This section describes a search over 13 crystals that contain aluminium. The target is an elastic constant C44 of 172.8 GPa, with a tolerance of 5.0 GPa, and each elastic constant C44 is computed with r2SCAN in VASP, one candidate at a time.

From earlier calculations, the formation energy of each candidate is already known. The values are listed below.

| candidate | formation energy (eV/atom) |
|---|---|
| ScAl2N3 (I-4m2) | -1.6453 |
| LaAlO3 (cubic perovskite) | -3.6848 |
| Al4GaAs3N2 (I-4m2) | -0.5566 |
| AlCd2AgS4 (I-42m) | -0.8604 |
| MgAl2O4 (spinel) | -3.3202 |
| AlIr (CsCl type) | -1.0643 |
| AlIn2As3 (P3m1) | -0.4487 |
| Sc3AlO (Pm-3m) | -1.5873 |
| AlCdAsSe (R3m) | -0.6784 |
| AlInP2 (P3m1) | -0.5210 |
| ScAl2 (cubic Laves) | -0.5436 |
| AlN (wurtzite) | -1.6925 |
| AlTlSb2 (P-4m2) | -0.0667 |

In crystals that contain aluminium, as earlier results show, the elastic constant C44 mostly decreases as the formation energy becomes higher. This served as our guide in the search.

1. Our first candidate, Al4GaAs3N2, gives an elastic constant C44 of 69.1 GPa.
2. The result is below the target. We therefore pick MgAl2O4, whose formation energy is lower at -3.3202 eV/atom, and obtain 155.7 GPa.
3. The last result falls short, so we go to LaAlO3, where the formation energy is lower (-3.6848 eV/atom). The calculation gives 171.2 GPa.

This is the crystal we were looking for, so the search ends here.